You want to know what pressure brings the Fermi velocity of SiSn (I-4m2) to 12.522 ×10⁵ m/s, give or take 0.030 ×10⁵ m/s. I find out with PBE in CP2K. I can run the calculations at 0, 1.5, 3 and 6 GPa and at no other settings.

The first result, at 6 GPa, is 12.783 ×10⁵ m/s. The first run was made at an extreme of the available settings, and the value obtained was too high. Only the settings on one side therefore remain, and 3 GPa is taken next. It gives 12.543 ×10⁵ m/s. This meets the target 12.522 ×10⁵ m/s within the tolerance, so no further runs are needed.